Calculations with PBE in Elk were used to find which of 8 crystals with the wurtzite structure has a Fermi velocity of 4.77 ×10⁵ m/s, within 0.30 ×10⁵ m/s. We calculated one candidate at a time. The calculations used structures that had previously been relaxed with PBEsol. The candidates and their known mean atomic mass are listed below.

| candidate | mean atomic mass (u) |
|---|---|
| NiSe | 68.83 |
| TiS | 39.96 |
| PtSi | 111.58 |
| AuS | 114.52 |
| CuO | 39.77 |
| GaSn | 94.22 |
| CuSe | 71.26 |
| TaAs | 127.94 |

In earlier results for crystals with the wurtzite structure, crystals whose mean atomic mass is higher mostly have a higher Fermi velocity. We rely on this trend when selecting candidates.

1. We started with CuO, which gave 2.27 ×10⁵ m/s.
2. The value was too low. The next candidate, CuSe, has a higher mean atomic mass of 71.26 u, and it gave 4.70 ×10⁵ m/s.

It is therefore the crystal that was looked for. The search required two runs.